The aim is to find the biaxial strain in the (100) plane that brings the in-plane stress of BaHfFe2Si2 (P4mm) to −1.155 GPa, to within 0.200 GPa. Calculations use PBE in CP2K. We can run at -1.6, -0.8, +0.8 and +1.6 % only.

We start at −1.6 % and obtain −2.232 GPa. Next comes −0.8 %, chosen because more stretching needs more tensile stress and the value so far is too low. This run gives −1.085 GPa. After two runs, −0.8 % gives −1.085 GPa, which meets the target of −1.155 GPa. Between the runs, an interpolation puts exactly −1.155 GPa at about −0.849 %.